### Share of Hf replaced by Bi required for a target density of states near the Fermi level in Hf4N3 (I4/mmm)

Task: find the share of Hf replaced by Bi at which the density of states near the Fermi level of Hf4N3 (I4/mmm) reaches 0.443 states/eV per atom, within 0.006 states/eV per atom. Calculations with PBEsol in VASP answer this. Calculations can be set up at 0, 5, 12.5 and 25 % and at no other settings.

Run 1 is at 25 %: 0.543 states/eV per atom.

The first run already used a setting at the end of the range, and its value came out too high. That leaves only the settings on one side of it, so the next run uses 12.5 %. It gives 0.481 states/eV per atom.

A straight-line estimate gives about 4.8 %. The nearest setting, 5 %, yields 0.444 states/eV per atom.

This is close enough to 0.443 states/eV per atom. The search is complete.